# Reaching a target density in Ba2ZnMoO6 (Fm-3m) by varying the pressure

The task is to find the pressure that brings the density of Ba2ZnMoO6 (Fm-3m) to 6.911 g/cm³, within 0.030 g/cm³. Each run is a PBEsol calculation in the unnamed plane-wave code. Only the settings 0, 4, 8, 12 and 16 GPa are open to us.

At 0 GPa, the first run yields 6.749 g/cm³. So far the value is too low. We know that pressure raises the density. The search therefore moves to 8 GPa. The result is 7.094 g/cm³.

A linear estimate from the last two runs points to about 3.8 GPa. The closest setting we can use is 4 GPa. The result there is 6.930 g/cm³. That result is close enough to the target of 6.911 g/cm³. The search stops here.